Among 16 crystals of three elements, the aim is to find one whose shear modulus is 227.7 GPa, within 6.0 GPa. Each candidate is calculated in turn with PET-OMAD-S using UPET 0.3.1. The following values of volume per atom come from earlier calculations on the candidates.

| candidate | structure | volume per atom (Å³) |
|---|---|---|
| WMoN2 | Amm2 | 10.00 |
| Hf5CN4 | I4/m | 11.54 |
| Ga3AlAs4 | P-43m | 22.78 |
| TlNi2S2 | I4/mmm | 17.29 |
| MgHg2S3 | I-4m2 | 24.30 |
| TaMoN2 | Pmma | 10.13 |
| NbW2Si6 | C2/m | 13.70 |
| RuWSi | half-Heusler | 15.94 |
| CsAu3Se2 | P-3m1 | 29.83 |
| TaSbO5 | Cmmm | 18.57 |
| HfMoN2 | P-3m1 | 10.72 |
| ScCdGe | P6_3mc | 19.15 |
| AlMoN2 | R-3m | 8.97 |
| LiZnAs | half-Heusler | 16.93 |
| InTlPt | half-Heusler | 22.51 |
| NbInC2 | P6_3mc | 15.09 |

For crystals of three elements, earlier results suggest that the shear modulus is mostly lower where the volume per atom is larger. The choice of candidates follows this trend. For the first candidate, LiZnAs, the result is 41.5 GPa. To bring the value up, a crystal with a smaller volume per atom is chosen: AlMoN2, at 8.97 Å³. It gives 226.7 GPa. This is the crystal the search was looking for, found after two runs.